The biaxial strain in the (001) plane is varied until the strain normal to the plane of AlGa4AsP4 (Imm2) equals 1.52 % to within 0.10 %. Each run is a calculation with PBEsol in VASP 6.6.1. Runs can be carried out at -1.6, -0.8, +0.8 and +1.6 % only.

Starting at +0.8 %, the value obtained is -0.74 %. The present value is too low. As a crystal that is stretched in a plane usually gets thinner across it, the appropriate next setting is -0.8 %. The calculation at this setting gives 0.73 %. On a linear estimate from the last two runs, the target lies near -1.66 %. The closest setting available is -1.6 %, and the result there is 1.46 %. As this lies within the tolerance, the search terminates here.